We want to know at what biaxial strain in the (11-20) plane the minimum direct gap of Mg2GeSnO6 (R3) comes to 2.153 eV, give or take 0.020 eV. To find out, we run PBE in VASP 6.6.1. You can pick from -2, -1, 0, +1 and +2 %, and no other settings are possible for the runs.

Our starting point is 0 %, with a result of 2.473 eV.

We are above the target and do not yet know which way to go, so we also run at +1 %. That gives 2.317 eV.

From the last two runs, a linear estimate puts the target at roughly +2.1 %. We run at +2 %, as close as we can get, and obtain 2.155 eV.

The result lies within the tolerance, which completes the search.

All runs from this page are collected below, in the order in which they were done.

| strain (%) | minimum direct gap (eV) |
|---|---|
| 0 | 2.473 |
| 1 | 2.317 |
| 2 | 2.155 |